## Finding the biaxial strain in the (100) plane that gives Cd2SeS (C2/m) a desired volume per atom

At which biaxial strain in the (100) plane does the volume per atom of Cd2SeS (C2/m) come to 22.10 Å³, within a tolerance of 0.04 Å³? To answer this, a series of PBE calculations was run in VASP 6.6.1. Calculations are available only at -1.5, -0.75, 0, +0.75 and +1.5 %, so the answer can be given only in terms of these settings.

The first setting tried is 0 %, which gives 22.43 Å³. The value obtained so far is too high, and since stretching a crystal usually gives it more volume, the next run was placed at −0.75 %, which gave 22.22 Å³. A linear estimate from the two latest runs gives about −1.18 % for the target, and the nearest available setting, −1.5 %, produces 22.02 Å³. Since the target of 22.10 Å³ falls between the results at −1.5 % and −0.75 %, two adjacent settings, and neither is within the tolerance, the search concludes without a match. The nearer of the two is −1.5 %, which gave 22.02 Å³, and a linear interpolation suggests that the target would be reached near −1.20 %.

The complete sequence of runs set out above is given in the table below, from the first calculation to the last.

```
strain (%)	volume per atom (Å³)
0	22.43
-0.75	22.22
-1.5	22.02
```